The aim is to find the strain along [11-20] under uniaxial stress at which W2SeS3 (P3m1) attains a volume per atom of 17.995 Å³, to within 0.020 Å³. Calculations with PBE+D3(BJ) in the unnamed plane-wave code provide the answer. Runs are available at 0, +1, +2 and +3 % and at no other settings.

Starting at +3 %, we find 18.344 Å³.

The search now has a value that is too high. Because stretching a crystal usually gives it more volume, it turns to +2 %, and this run produces 18.231 Å³.

A straight line through the last two runs reaches the target at about -0.1 %. The nearest available setting is 0 %, and it gives 17.996 Å³.

This is within the tolerance of the target value, so the search ends.